# The strain along [0001] under uniaxial stress required for a target maximum zone-centre phonon frequency without LO shift in NbN (WC type)

At which strain along [0001] under uniaxial stress does NbN (WC type) attain a maximum zone-centre phonon frequency without LO shift of 543.73 cm⁻¹, to within 2.00 cm⁻¹? This was determined from r2SCAN calculations performed with the unnamed plane-wave code. Calculations are available only at the following settings: -1, -0.5, 0, +0.5 and +1 %.

We began at +1 %, which yields 516.63 cm⁻¹. A value below the target at the limiting setting restricted the search to the settings on the opposite side. Accordingly, +0.5 % was chosen for the second run, and it gave 525.66 cm⁻¹. A linear estimate from the last two results places the target near -0.50 %. At the closest available setting, -0.5 %, we obtain 543.01 cm⁻¹. With the target of 543.73 cm⁻¹ reproduced within the tolerance, the search is complete.

The complete set of runs is given in the following table, ordered as they were performed.

| strain (%) | max. phonon at Γ, no LO shift (cm⁻¹) |
|---|---|
| 1 | 516.63 |
| 0.5 | 525.66 |
| -0.5 | 543.01 |